Calculations with PET-OMAD-S in UPET are used to answer one question: at which biaxial strain in the (001) plane does CsRbHf2Cu2N4 (I-42m) reach a mean nearest-neighbour distance of 2.2710 Å, within 0.0005 Å? The choice is restricted. Runs are possible at 0, +0.5, +1 and +1.5 %, and not at values in between.

Our first run is at 0 %. It yields 2.2679 Å. Here the result is too low. Since stretching a crystal usually moves its atoms apart, we can tell where to look rather than guess. The next run uses +0.5 %, and it yields 2.2713 Å. The result lies within the tolerance, so no further runs are needed. The runs can also be interpolated. This gives about +0.456 % as the setting for exactly 2.2710 Å.